This page follows a search among 15 crystals of space group Pa-3 for a linear thermal expansion coefficient at 300 K of 11.36 ×10⁻⁶/K, within 0.30 ×10⁻⁶/K. Each candidate gets its own PET-OMAD-S calculation in UPET 0.3.1. The following table gives the shear modulus of the candidates, taken from earlier calculations.

<table>
<tr><th>candidate</th><th>shear modulus (GPa)</th></tr>
<tr><td>OsTe2</td><td>81.7</td></tr>
<tr><td>CuSe2</td><td>23.1</td></tr>
<tr><td>AuSb2</td><td>24.2</td></tr>
<tr><td>RhTe2</td><td>46.6</td></tr>
<tr><td>CoSe2</td><td>73.0</td></tr>
<tr><td>FeTe2</td><td>78.0</td></tr>
<tr><td>SnO2</td><td>101.2</td></tr>
<tr><td>FeS2</td><td>128.6</td></tr>
<tr><td>RuSe2</td><td>100.9</td></tr>
<tr><td>NiAs2</td><td>53.5</td></tr>
<tr><td>OsS2</td><td>126.0</td></tr>
<tr><td>OsSe2</td><td>98.5</td></tr>
<tr><td>NiP2</td><td>83.8</td></tr>
<tr><td>PtP2</td><td>98.8</td></tr>
<tr><td>CuS2</td><td>29.9</td></tr>
</table>

For crystals of space group Pa-3, earlier results link a higher shear modulus to a smaller linear thermal expansion coefficient at 300 K in most cases, and we pick candidates accordingly.

First comes OsTe2, with a result of 6.21 ×10⁻⁶/K.

The value falls short, and CuSe2 (shear modulus 23.1 GPa, which is lower) comes next, giving 12.47 ×10⁻⁶/K.

A straight line through the last two results puts the target at a shear modulus of about 33.5 GPa. Of the crystals left, CuS2 comes nearest, with 29.9 GPa. It gives 13.99 ×10⁻⁶/K.

CuS2 moves the result away from the target, which shows the limits of the shear modulus as a guide. Since the value is too high, we try CoSe2, which has a higher shear modulus (73.0 GPa). It gives 11.49 ×10⁻⁶/K.

The search therefore ends with this crystal as the one we are looking for.